## Ni2PdPtGe4 (Pm): lattice parameter b against share of Ge replaced by Si

Question: at which share of Ge replaced by Si does the lattice parameter b of Ni2PdPtGe4 (Pm) reach 3.524 Å, within 0.005 Å? Calculations with PBEsol in the unnamed code answer it. Calculations can be done at 0, 25, 50, 75 and 100 % and at no other settings.

A first run at 75 % yields 3.469 Å.

The result is too low. To find the direction, a second run is made at 25 %, which gives 3.521 Å.

This is within tolerance of the target, so the search ends.